The aim is to find, among 10 crystals that contain hafnium, a crystal whose maximum zone-centre phonon frequency without LO shift is within 6.00 cm⁻¹ of 550.51 cm⁻¹. Each candidate is calculated in turn with PET-MAD-S 1.6 in UPET.

From earlier calculations, the candidates have the following mean nearest-neighbour distances.

```
candidate           mean nearest-neighbour distance (Å)
Cs2HfS3 (P2_1/m)                                  2.784
HfTi5CN5 (Cm)                                     2.109
HfWO4 (Pc)                                        2.033
HfTiC2 (P6_3mc)                                   2.083
HfTaC2 (Pm)                                       2.256
HfSiGe2O8 (Cmm2)                                  1.847
HfTiO4 (I-4m2)                                    1.982
Hf2Nb3SiCN3 (Imm2)                                2.234
HfWMoC2 (R3m)                                     2.156
HfMo3N4 (P-3m1)                                   2.195
```

Among crystals that contain hafnium, a larger mean nearest-neighbour distance has mostly gone with a lower maximum zone-centre phonon frequency without LO shift in earlier results. The choice is guided by this.

HfWMoC2 comes first and gives 570.86 cm⁻¹. This is too high, so a crystal with a larger mean nearest-neighbour distance follows: HfMo3N4 (2.195 Å), which gives 546.39 cm⁻¹. This result is within tolerance of the target, so this is the crystal sought.